Target: an in-plane stress of 7.05 GPa for Si4GeC3 (Pm), within 0.70 GPa. The biaxial strain in the (001) plane is varied. Runs use PET-MAD-S 1.6 in UPET. Runs are available only at -2, -1, +1 and +2 %.

The first run is at +1 %. It gives 3.73 GPa. The value so far is too low. Since more stretching needs more tensile stress, the next setting is +2 %. It gives 7.12 GPa. This meets the target of 7.05 GPa. No further runs.